The aim is to find which of 13 films that contain yttrium has an ionisation energy of 6.755 eV, to within 0.100 eV. The ionisation energy is calculated with PBEsol in Quantum ESPRESSO 7.5, one candidate at a time. The table below gives the band gap of each candidate, taken from earlier calculations.

| candidate | crystal structure | film | band gap (eV) |
|---|---|---|---|
| YIn2N3(010) | Immm | 9.6 Å | 0.46 |
| YSc2N3(110) | I4/mmm | 4.6 Å | 0.28 |
| YF3(10-10) | P-3m1 | 6.8 Å | 7.16 |
| KY2AgO4(010) | C2/m | 6.8 Å | 2.63 |
| YOF(100) | P4/nmm | 9.5 Å | 3.73 |
| YTeF(11-20) | R-3m | 6.1 Å | 1.07 |
| Y2O3(001) | P-42_1c | 8.8 Å | 2.41 |
| YTlBr4(010) | Cmmm | 5.2 Å | 3.25 |
| YVPb2O6(010) | Amm2 | 12.4 Å | 2.04 |
| Na3YCl6(11-20) | R-3 | 3.5 Å | 4.52 |
| YTaO4(100) | P2_1 | 5.1 Å | 3.00 |
| YSc4N5(100) | I4/m | 10.8 Å | 0.24 |
| YAuO2(10-10) | P6_3/mmc | 15.3 Å | 2.60 |

In earlier results for films that contain yttrium, a higher ionisation energy was mostly found where the band gap was larger. This relation, limited to films that contain yttrium, is used to select candidates.

1. Beginning with KY2AgO4(010), the result is 4.096 eV.
2. The value is too low. A crystal with a larger band gap is taken next, Na3YCl6(11-20) (4.52 eV), and gives 6.700 eV.

This crystal matches the target within the tolerance and is the one sought.